Calculations with PBEsol in VASP 6.6.1 were used to establish at which pressure the lattice parameter b of AlGa2In3P6 (Pm) comes to 3.9039 Å, with a tolerance of 0.0050 Å. Runs can be carried out at 0, 1.5, 3 and 6 GPa and at no other settings.

An initial calculation at 0 GPa resulted in 3.9946 Å.
It is known that pressure usually shortens the lattice parameters. Because the current value is too high, 1.5 GPa was chosen next, and it yielded 3.9686 Å.
Joining the last two results by a straight line puts the target at roughly 5.2 GPa. At 6 GPa, the nearest available setting, the result was 3.9009 Å.
This is within the tolerance of the target, and the search was ended after three runs.